# Search among crystals that contain titanium by Debye temperature

Calculations with SevenNet-l3i5 in SevenNet 0.13.0, done for one candidate at a time, are used to find which of 12 crystals that contain titanium has a Debye temperature of 485.1 K, within 10.0 K. The mean atomic mass, already known, is listed for each candidate below.

```json
[
  {"candidate": "TiMoN (Imma)", "mean atomic mass (u)": 52.61},
  {"candidate": "TiSiO4 (Cmmm)", "mean atomic mass (u)": 23.32},
  {"candidate": "Zr2TiSiO8 (Cmmm)", "mean atomic mass (u)": 32.20},
  {"candidate": "HfTiVN3 (P3m1)", "mean atomic mass (u)": 53.22},
  {"candidate": "Ba2TiPbO6 (Fm-3m)", "mean atomic mass (u)": 62.57},
  {"candidate": "Zr2HfTiN4 (Pmm2)", "mean atomic mass (u)": 58.10},
  {"candidate": "ZrTi3Si4 (Pmc2_1)", "mean atomic mass (u)": 43.40},
  {"candidate": "TiCoRuSi6 (Imm2)", "mean atomic mass (u)": 41.82},
  {"candidate": "ZrTiNb2N4 (P4mm)", "mean atomic mass (u)": 47.62},
  {"candidate": "TiTaV2C4 (P2/m)", "mean atomic mass (u)": 47.34},
  {"candidate": "HfTi2Pb3O9 (P4mm)", "mean atomic mass (u)": 69.32},
  {"candidate": "ZrTiSi2 (Pmc2_1)", "mean atomic mass (u)": 48.82}
]
```

In earlier results for crystals that contain titanium, those with a higher mean atomic mass were mostly the ones with a lower Debye temperature. This is used to pick the next candidate.

For HfTi2Pb3O9, the first candidate, the result is 244.1 K.

For ZrTiSi2, chosen for its lower mean atomic mass of 48.82 u after a result that was too low, the calculation gives 512.4 K.

A straight line through the last two results puts the target at a mean atomic mass of about 50.91 u. Of the candidates left, TiMoN comes nearest (52.61 u), and it gives 509.8 K.

The next candidate, HfTiVN3, has a higher mean atomic mass (53.22 u), as the last result was too high. It gives 487.1 K.

With this crystal found, the search is complete after four runs.